We run the unnamed code with HSE06 on Sc4AlN5 (I4/mmm) and change the pressure until the band gap lands on 0.98 eV, within 0.01 eV. The structures we start from come out of an earlier relaxation with PBE, not with the method used here. The settings we can actually compute are 0, 2.5, 5, 7.5 and 10 GPa, and that is the full list.

At 0 GPa, our first calculation gives 1.07 eV. Starting at an end of the range, we get a value that is too high. That leaves one direction to search in. 2.5 GPa comes next and gives 1.05 eV. The linear estimate from the last two runs puts the target at about 11.2 GPa. So we go to 10 GPa, the nearest setting we have, which gives 0.98 eV. We now hit 0.98 eV within the tolerance, which finishes the search after three runs.